Of 10 crystals of space group R3 that contain oxygen, the one whose effective electron mass equals 0.22 mₑ to within 0.03 mₑ is to be identified. Calculations are done singly, with PBE using SIESTA.

The candidates and their band gap, as obtained in earlier calculations, are as follows.

| candidate | band gap (eV) |
|---|---|
| TaNbAg2O6 | 1.92 |
| TiCd2SnO6 | 1.87 |
| AlGa3In4O12 | 1.67 |
| MgHf2ZnO6 | 4.14 |
| LuAl6GaO12 | 4.44 |
| Mg2TiSnO6 | 2.85 |
| MgTiCdSnO6 | 2.30 |
| Li2NbPO6 | 3.09 |
| Y3AlO6 | 4.55 |
| Y2ScAlO6 | 4.63 |

Previous results for crystals of space group R3 that contain oxygen point to a common tendency, namely that a larger band gap mostly accompanies a larger effective electron mass. This informs the choice.

Starting with MgTiCdSnO6, the result was 0.38 mₑ. The result exceeds the target. The next candidate is therefore TiCd2SnO6, whose band gap is smaller at 1.87 eV. Its result was 0.31 mₑ. The value lies above the target. The next calculation was for AlGa3In4O12, which has a smaller band gap (1.67 eV), and the result was 0.18 mₑ. After three runs, no crystal meeting the condition has been found. The results and the search rule together place the band gap of the wanted crystal between 1.67 eV and 1.87 eV, a range that no remaining candidate occupies. Nearest to the target of 0.22 mₑ was AlGa3In4O12, with 0.18 mₑ.